This search looks for the strain along [110] under uniaxial stress that brings the mean nearest-neighbour distance of ZrNbO4 (P4/mmm) to 2.1664 Å within 0.0007 Å, using Quantum ESPRESSO with PBEsol. You can choose from 0, +1.2, +2.4 and +3.6 %. Other settings cannot be run.

We start at 0 % and get 2.1571 Å.
The current result is too low. It is known that stretching a crystal usually moves its atoms apart, so the search continues with +2.4 %. This gives 2.1660 Å.
This is within the tolerance of the target, so the search stops here.